## Target band gap for LiPF6 (R-3): search over biaxial strain in the (0001) plane

Calculations with HSE06@PBE in GPAW are used to determine the biaxial strain in the (0001) plane at which the band gap of LiPF6 (R-3) equals 10.011 eV, within 0.010 eV. Structural relaxation preceded these calculations and was carried out with PBE. Runs can be performed at 0, +1, +2 and +3 %, and at no other setting.

Run 1 is made at 0 % and gives 10.088 eV. The first run used the extreme setting at one end of the available range, and its value was already too high. Only settings on one side of it could therefore bring the value down, and the next run used +1 %, which gave 10.031 eV. The direction was correct but the step too small. Continuing to +3 % gives 9.922 eV. Between +1 % and +3 %, where the target lies, the next run is made at +2 %. It gives 9.979 eV. Neither +1 % nor +2 % gives a result within the tolerance of the target value, although the target of 10.011 eV lies between their results and no setting lies between them. The best available result is 10.031 eV, at +1 %. By linear interpolation, the target would be reached near +1.4 %.